Calculations with PBE in VASP 6.6.1 were used to find the biaxial strain in the (001) plane that brought the strain normal to the plane of ZnS (zinc blende) to -2.82 %, within 0.30 %. The runs were limited to -2.4, -1.2, +1.2 and +2.4 %. No other settings were possible.

Started at -2.4 %. Result: 2.76 %. The value so far was too high. Since a crystal that is stretched in a plane usually gets thinner across it, the next run used +1.2 %, on the side this pointed to, and gave -1.39 %. The last two results, joined by a straight line, put the target near +2.4 %. The next run was at +2.4 %, the closest available, and gave -2.82 %. That met the target within the tolerance. The search was closed after three runs.